Runs with LDA in VASP search for the shear strain between [11-20] and [1-100] that brings the band gap of ZrHf2S6 (P-3m1) to 0.559 eV, within 0.004 eV. These calculations used structures already relaxed with PBE+D3(BJ). The available settings are 0, +1.5, +3 and +4.5 %, and nothing in between can be run.

Run one: +4.5 %, giving 0.530 eV. Already at an end of the range, the first run gave a value that is too low. That leaves settings on one side only. Next is +3 %, which gives 0.561 eV. This lies within the tolerance. Done in two runs. Interpolation between the runs puts exactly 0.559 eV at roughly +3.10 %.